A screen of crystals of space group P3m1 that contain sulfur by band gap

Among 10 crystals of space group P3m1 that contain sulfur, the question is which has a band gap of 1.268 eV, within 0.080 eV. To answer it, candidates are calculated in turn with PW91 in GPAW 26.7.0. Before these calculations, the structures had been relaxed with another method, PBE.

For all candidates the mean atomic mass is known beforehand. The table below gives it.

| candidate | mean atomic mass (u) |
|---|---|
| Zn2Hg2SeS3 | 88.39 |
| Mg2SeS | 39.91 |
| MgZn2Hg3S6 | 79.10 |
| Zn3Be2Hg3S8 | 67.03 |
| CdPbS2 | 95.93 |
| Zn3Cd2Hg3S8 | 79.95 |
| Zn3HgS4 | 65.62 |
| MgCdS2 | 50.21 |
| Zn3SeS2 | 56.54 |
| MgZn5TeS5 | 53.26 |

For crystals of space group P3m1 that contain sulfur, previous results suggest a simple guide: where the mean atomic mass is higher, the band gap is mostly smaller. The candidates are picked with this in mind.

We begin with MgCdS2. Its band gap comes out as 1.877 eV. That is too high, so the next candidate has a higher mean atomic mass: Zn3HgS4, with 65.62 u. It gives 0.775 eV. Joining the last two results by a straight line, the target falls at a mean atomic mass of roughly 58.73 u. Among those left, Zn3SeS2 with 56.54 u is nearest, and its result is 1.314 eV. The search ends with this crystal, after three runs.